Using PET-OMat-S in UPET, we look for the biaxial strain in the (100) plane at which Si2GeN4 (Pm) reaches a density of 3.91 g/cm³, allowing a deviation of 0.01 g/cm³. Runs exist for -1, -0.5, 0, +0.5 and +1 % and for no other settings, so the question has to be answered on this grid.

The first run, at 0 %, gives 3.89 g/cm³.

Our current result is too low. We know from physics that stretching a crystal usually lowers its density. This points to -0.5 % as the next setting, and the calculation gives 3.91 g/cm³.

This is within the tolerance of the target, so the search ends here.